### Which of the sheets that contain magnesium has the required ionisation energy

Using VASP at the PBE+D3(BJ) level, we looked for a crystal among 11 sheets that contain magnesium whose ionisation energy is 6.378 eV, within 0.100 eV, one calculation at a time. For each candidate, the band gap from earlier calculations is as follows:

| candidate | form | band gap (eV) |
|---|---|---|
| MgI2 | single layer | 3.6 |
| MgZnBr4 | 3 layers | 3.4 |
| Mg2H2O3 | 2 layers | 2.8 |
| MgAl2S4 | 2 layers | 2.1 |
| MgHgI4 | 2 layers | 1.8 |
| MgCl2 | single layer | 6.1 |
| Mg2Br3Cl | single layer | 4.9 |
| MgCdCl4 | 2 layers | 4.1 |
| CaMg2I6 | 2 layers | 3.6 |
| MgSbSe3 | 3 layers | 0.9 |
| MgAu2SiS4 | 2 layers | 1.8 |

The choice is guided by earlier results for sheets that contain magnesium: in these, a larger band gap usually comes with a higher ionisation energy.

1. The first candidate is Mg2Br3Cl, with an ionisation energy of 7.307 eV.
2. That is too high, so next is a crystal with a smaller band gap: MgI2, at 3.6 eV. It gives 6.336 eV.

This is the crystal sought, so the search ends here.